Target for Zn4CdS5 (R3m): volume per atom of 20.66 Å³, tolerance 0.01 Å³. The setting varied is strain along [0001] under uniaxial stress. Calculations use Stillinger-Weber in LAMMPS 22 Jul 2025. Only -1, 0, +1 and +2 % are open for calculation.

The first calculation, at 0 %, returns 20.72 Å³.

As stretching a crystal usually gives it more volume, a value that is too high calls for a step toward −1 %. That run gives 20.66 Å³. That meets the target of 20.66 Å³ within tolerance. Search closed after two runs.